Task: among 17 crystals of space group I-4m2 that contain oxygen, identify one whose density is 4.541 g/cm³ to within 0.100 g/cm³. The density is obtained with PBE calculations in SIESTA, one crystal at a time. Known values of mean atomic mass for the candidates:

```
candidate	mean atomic mass (u)
ZrHfO4	55.6
LuTaO4	70.0
LaNbSi2O8	34.7
ZrSi2GeO8	29.0
TiTaO4	48.8
TiIrO4	50.7
Zr2SiPbO8	45.5
ZrHfSiGeO8	41.5
ZrHfSi2O8	37.8
ZrHfTi2O8	41.1
La3Ti2N3O4	51.5
TiNbO4	34.1
LuNbSiGeO8	41.4
Au2PdPbO4	96.4
TaAlO4	45.3
HfTiO4	48.4
Na2LaLuO4	53.0
```

Earlier results for crystals of space group I-4m2 that contain oxygen show that those with a higher mean atomic mass mostly have a higher density. This guides the choice. The first candidate is TiTaO4. Its density comes out at 6.371 g/cm³. Too high. We therefore take ZrSi2GeO8, whose mean atomic mass is lower (29.0 u), and obtain 4.534 g/cm³. That is close enough to the target, so this crystal is the answer.